## Search over biaxial strain in the (0001) plane for a target density of Ta3AlC2 (P6_3/mmc)

To find out which biaxial strain in the (0001) plane brought the density of Ta3AlC2 (P6_3/mmc) to 12.14 g/cm³ (within 0.03 g/cm³), I did a series of calculations in VASP 6.6.1 with PBE. Only the settings -2, -1, 0, +1 and +2 % were available for runs, so I could not check anything in between.

At 0 %, the first result was 12.28 g/cm³. Since stretching a crystal usually lowers its density and the current value was too high, the next run went to +1 %. That run gave 12.13 g/cm³. The result was within the tolerance, which ended the search after two runs. By interpolation between the runs, the value of exactly 12.14 g/cm³ corresponded to roughly +0.93 %.